The effective hole mass of crystals of space group Cm: selection of a crystal with the wanted value

The effective hole mass is calculated with PBE+D3(BJ) in VASP for one candidate at a time, until one of 12 crystals of space group Cm gives 0.78 mₑ within 0.04 mₑ. The band gap of each candidate is known from earlier calculations and is listed below.

| candidate | band gap (eV) |
|---|---|
| PtSn2Se5S | 0.60 |
| Ge2SeS3 | 1.38 |
| W4TeSe7 | 0.82 |
| In6Te5S | 0.30 |
| AlB7P2N6 | 0.57 |
| W3MoTe4Se4 | 0.62 |
| Ga2In2TeSe3 | 0.32 |
| W4TeS7 | 0.91 |
| ScCuI3Br | 0.44 |
| WMo4S10 | 0.80 |
| Pt2Sn2SeS7 | 0.70 |
| NbReWS6 | 0.60 |

In choosing among the candidates, use is made of the observation that, for crystals of space group Cm, a larger band gap mostly goes with a larger effective hole mass.

First, Ga2In2TeSe3 is calculated. Its effective hole mass is 0.12 mₑ. This is too low, so a crystal with a larger band gap is taken next: WMo4S10, with 0.80 eV. It gives 0.69 mₑ. A straight line through the last two results puts the target at a band gap of about 0.88 eV. W4TeS7 comes nearest among those left (0.91 eV) and gives 0.76 mₑ. The crystal sought is thus identified after three runs.